The question is which of 10 films with (110) faces has an ionisation energy within 0.1 eV of 4.8 eV. Calculations with PBEsol in GPAW 26.7.0 are made for one candidate after another. Earlier calculations provide the mean nearest-neighbour distance of the candidates. The following table summarises them.

| candidate | crystal structure | film | mean nearest-neighbour distance (Å) |
|---|---|---|---|
| BeSe(110) | zinc blende | 5.4 Å | 2.175 |
| CaTe(110) | rock salt | 6.7 Å | 3.097 |
| ZnSnSb2(110) | I-42d | 8.9 Å | 2.663 |
| NaNO2(110) | Imm2 | 14.8 Å | 1.554 |
| SrTe(110) | rock salt | 7.0 Å | 3.256 |
| GeS2(110) | I-42d | 9.8 Å | 2.179 |
| In2AsP(110) | I-42d | 8.4 Å | 2.548 |
| YAsO4(110) | I4_1/amd | 10.0 Å | 1.804 |
| MgV2O6(110) | C2/m | 9.8 Å | 1.718 |
| GaCuTe2(110) | – | 8 Å, Te at the surface | 2.531 |

For films with (110) faces, earlier results link mean nearest-neighbour distance and ionisation energy. Those with a larger mean nearest-neighbour distance mostly have a lower ionisation energy. This relation guides the choice.

The first candidate is SrTe(110). Its ionisation energy comes out as 3.8 eV. Since the result is too low, ZnSnSb2(110) is chosen next for its smaller mean nearest-neighbour distance of 2.663 Å. It yields 4.5 eV. Line through the last two results: mean nearest-neighbour distance ≈ 2.409 Å. Nearest candidate left is GaCuTe2(110) at 2.531 Å. It gives 4.8 eV. The result meets the target of 4.8 eV within the tolerance. This crystal is the one sought, and the search ends after three runs.